### Searching among crystals that contain tellurium for a crystal with a chosen volume per atom

Target for this search: a volume per atom of 26.1 Å³, within 0.5 Å³, among 17 crystals that contain tellurium. Candidates are calculated in turn with r2SCAN in VASP 6.6.1.

Below, each candidate is listed with its known mean atomic mass.

```
candidate	structure	mean atomic mass (u)
Zn3HgTe3Se	Cm	107.31
Sn4Te3Se	P4/mmm	117.08
Zr2TeC	P6_3/mmc	80.51
SrSn3Te4	Pm-3m	119.27
BaTiTe3	P3m1	113.60
CdCu2SnTe4	Ama2	108.58
Ge3SnTe2Se2	C2/m	93.72
Ge2BiSb3Te8	Pm	124.31
Cd3Hg2Te3Se2	R3m	127.92
NbAg3Te3S	R3m	103.92
HfSnTeSe2S	P1	102.47
Hg3TeS2	I-4m2	132.25
Mg3ZnTe4	Cmmm	81.09
NaIn3Sb2Te2	P-4m2	108.27
CdPbTeSe	Pmm2	131.55
Zn5TeSe3S	Imm2	72.35
Cd2SnPb2Te5	R3m	139.59
```

For crystals that contain tellurium, earlier results indicate that volume per atom is mostly larger where mean atomic mass is higher. The search uses this to pick candidates.

For the first candidate, Cd2SnPb2Te5, the volume per atom comes out at 31.5 Å³. Since the result is above the target, Sn4Te3Se is chosen next for its lower mean atomic mass of 117.08 u. Its result is 31.0 Å³. Too high. Next is Ge3SnTe2Se2, whose mean atomic mass of 93.72 u is lower, with a result of 25.9 Å³. Being within the tolerance, this crystal concludes the search.